Calculations with PET-OMat-S in UPET 0.3.1 are made for one candidate at a time to find which of 11 crystals that contain tin has a Debye temperature of 268.1 K to within 10.0 K. For guidance, the mean atomic mass of each candidate is known and tabulated here.

| candidate | structure | mean atomic mass (u) |
|---|---|---|
| Ge3SnS4 | Cmmm | 58.1 |
| Si3Ge3Sn2C2 | Cm | 56.4 |
| V2GeSn | Pmmm | 73.3 |
| Cu2SnSb | P-6m2 | 91.9 |
| CoCu2AuSn4 | P3m1 | 107.2 |
| Si8Ge3Sn | Cm | 46.8 |
| Na2WSnO6 | R-3 | 44.5 |
| BeSnSe2 | R-3m | 71.4 |
| InSn3 | I4/mmm | 117.7 |
| SnPb5Se3S3 | Cm | 124.0 |
| Cd2CuAg3Sn2Se8 | C2 | 92.6 |

Earlier results for crystals that contain tin show that those with a higher mean atomic mass mostly have a lower Debye temperature. This guides the choice of candidates.

1. Run 1: BeSnSe2, 194.8 K.
2. Too low. Moving to a lower mean atomic mass, Si3Ge3Sn2C2 (56.4 u) is calculated and yields 399.0 K.
3. Too high. Moving to a higher mean atomic mass, Ge3SnS4 (58.1 u) is calculated and yields 323.2 K.

Search closed without a match. From the results so far and the rule guiding the search, the wanted crystal should have a mean atomic mass between 58.1 u and 71.4 u, yet none of the untried candidates falls in that range. The closest result was that of Ge3SnS4, at 323.2 K.